Target: a distance to the site's neighbours of 2.1100 Å for Si3Ge5Sn2 (C2), give or take 0.0020 Å. The setting to find is the share of Ge replaced by C. Calculations are done with PBEsol in VASP 6.6.1. The available settings are 0, 6.67, 10 and 20 %. There are no runs at any other setting.

Starting point: 6.67 %, which gives 2.1164 Å. Too high, and one run alone gives no direction. At 0 % the result is 2.5133 Å. That step went the wrong way, so next is 20 %, on the other side. It gives 2.0741 Å. Since the target lies between the values at 6.67 % and 20 %, we pick 10 % from that range. Result: 2.1062 Å. No available setting hits 2.1100 Å within the tolerance. The two neighbours 6.67 % and 10 % bracket it, and of these 10 % is closer, at 2.1062 Å. Linear interpolation between them puts the target at about 8.8 %.